Among 8 crystals of three elements, one with a band gap of 0.544 eV, within 0.090 eV, was to be found. Candidates were calculated one at a time with MS1 in VASP. The calculations were done on structures that had previously been relaxed with HSE06.

Known values of the mean atomic mass for all candidates are listed below.

| candidate | mean atomic mass (u) |
|---|---|
| SiPb6O8 (F-43m) | 93.3 |
| Mg2V2O7 (C2/m) | 23.9 |
| GaCuS2 (I-42d) | 49.3 |
| GaInO3 (P6_3/mmc) | 46.5 |
| LaAlO3 (cubic perovskite) | 42.8 |
| LuAlO3 (cubic perovskite) | 50.0 |
| Sc2GeTe4 (I-4m2) | 96.1 |
| SiGe6O8 (F-43m) | 39.5 |

For crystals of three elements, a higher mean atomic mass has been found in earlier results to go mostly with a smaller band gap. The choice was guided by this. The first candidate taken was SiGe6O8, and its band gap came out as 2.787 eV. To bring the result down, SiPb6O8 was taken next, as its mean atomic mass of 93.3 u is higher. It gave 2.384 eV. The result exceeded the target, and Sc2GeTe4, whose mean atomic mass was 96.1 u, was chosen for its higher mean atomic mass. It gave 0.488 eV. The target is met by Sc2GeTe4, which gave 0.488 eV. The search took three runs.